The task is to find the biaxial strain in the (0001) plane at which HfPbO3 (R3m) has a density of 10.19 g/cm³, to within 0.02 g/cm³. The density is calculated with LDA in GPAW. We are restricted to runs at -1, 0, +1 and +2 %.

The first run, at -1 %, gives 10.51 g/cm³. The value so far is too high. Since stretching a crystal usually lowers its density, the next setting to try is 0 %, which gives 10.40 g/cm³. A straight line through the last two runs reaches the target at about +1.9 %. The nearest available setting is +2 %, which gives 10.19 g/cm³. That result is close enough to 10.19 g/cm³, and the search stops after three runs.

The runs described so far are summarised in the following table, in the order they were made.

| strain (%) | density (g/cm³) |
|---|---|
| -1 | 10.51 |
| 0 | 10.40 |
| 2 | 10.19 |